At which pressure does the density of states near the Fermi level of Fe3Si (Fm-3m) come to 0.81 states/eV per atom, to within 0.01 states/eV per atom? This question is addressed through PBE calculations carried out in GPAW. Runs are possible at 0, 5, 10 and 20 GPa and at no other settings.

The initial run was made at 0 GPa and produced 0.76 states/eV per atom. The starting setting was the most extreme one available. Its value fell short of the target. Settings on the far side do not exist, so the search moved the other way. With 5 GPa, the value is 0.77 states/eV per atom. On a straight-line estimate through the last two results, the target lies at about 25.0 GPa. The next run was therefore made at 20 GPa, the nearest possible setting, and gave 0.88 states/eV per atom. A straight line through the last two runs reaches the target at about 10.5 GPa. The nearest available setting is 10 GPa, which gave 0.81 states/eV per atom. The result is within the tolerance, so no further runs are required.